Which of 10 crystals that contain oxygen has a mean nearest-neighbour distance of 1.6258 Å, within 0.0200 Å? The mean nearest-neighbour distance is calculated with SevenNet-l3i5 in SevenNet 0.13.0, one candidate at a time. Each candidate's mean atomic mass is known beforehand and listed below.

```
candidate	mean atomic mass (u)
HfRu2MoO8 (P2/m)	50
Si2SnO6 (C222)	30
CdNi3O4 (C2/m)	44
LiFeP2O7 (P2_1)	22
Al3As2PO12 (C2)	25
Ca4Sb2O (I4/mmm)	60
SrCaHfSnO6 (F-43m)	52
Y2TiAlO6 (P4/mmm)	35
Mg2SiGeO6 (Cc)	25
MgZn2SnO4 (P3m1)	42
```

Earlier results for crystals that contain oxygen show that a higher mean atomic mass mostly goes with a larger mean nearest-neighbour distance. This guides the choice among the candidates.

The first candidate is Mg2SiGeO6, with a mean nearest-neighbour distance of 1.7573 Å. Too high, hence a lower mean atomic mass. LiFeP2O7, at 22 u, gives 1.6181 Å. With the result inside the tolerance of the target, this crystal is the one sought. The search took two runs.